Which of 9 crystals of the CsCl type that contain ruthenium has a transverse speed of sound of 3.51 km/s, within 0.04 km/s? We calculate the transverse speed of sound with PET-OMAD-S in UPET 0.3.1, one candidate at a time. The table below lists the mean nearest-neighbour distance of every candidate, taken from earlier calculations.

```
candidate	mean nearest-neighbour distance (Å)
RuSi	2.5191
RuGe	2.5953
ScRu	2.7401
LuRu	2.8466
ZrRu	2.7968
GaRu	2.5878
AlRu	2.5757
HfRu	2.7771
TiRu	2.6363
```

Earlier results for crystals of the CsCl type that contain ruthenium show that those with a larger mean nearest-neighbour distance mostly have a lower transverse speed of sound, and this guides the choice of the next candidate.

For HfRu, the first candidate, the calculated transverse speed of sound is 2.64 km/s. Since the value is too low, we choose AlRu, with a smaller mean nearest-neighbour distance of 2.5757 Å. The calculation gives 3.50 km/s. This value meets the target of 3.51 km/s, so the search has found its crystal.